Screening crystals of the Cu3Au type for a target density

We search 8 crystals of the Cu3Au type for a density of 6.955 g/cm³, within 0.300 g/cm³. One candidate is calculated at a time, with r2SCAN in VASP.

Each candidate's mean atomic mass is already known. It is listed below.

```
candidate	mean atomic mass (u)
LiAg3	83
Zn3Au	98
LaPb3	190
Mn3Sn	71
MnAg3	95
Ta3Hg	186
CdAu3	176
GaRu3	93
```

Earlier results for crystals of the Cu3Au type show that those with a higher mean atomic mass mostly have a higher density. This guides the choice.

First we calculate LaPb3. The density is 10.425 g/cm³.

Too high. We pick a candidate with a lower mean atomic mass, CdAu3 (176 u). The result is 16.121 g/cm³.

Against the rule of thumb, CdAu3 moved away from the target. Other factors than mean atomic mass matter too. We go on. Since the result is above the target, the next candidate has a lower mean atomic mass. The choice is Mn3Sn (71 u), which gives 7.057 g/cm³.

This crystal is the match. The search took three runs.